A prescribed mean nearest-neighbour distance for ZnTe (zinc blende) and the pressure required to reach it

The aim is to find the pressure that brings the mean nearest-neighbour distance of ZnTe (zinc blende) to 2.632 Å, within 0.002 Å. This is done by a sequence of calculations with SevenNet-l3i5+D3(BJ) in SevenNet. The settings open to calculation are restricted to 0, 0.5, 1, 1.5 and 2 GPa.

A value of 2.640 Å results from the first run, at 0 GPa. Because the current result is too high and pressure usually brings the atoms closer together, the search proceeds to 1 GPa. The value found there is 2.623 Å.

A straight line drawn through the last two points meets the target at about 0.47 GPa. The next run is carried out at the nearest available setting, 0.5 GPa, with the result 2.631 Å. With 2.631 Å at 0.5 GPa, the target is met, and no further runs are needed.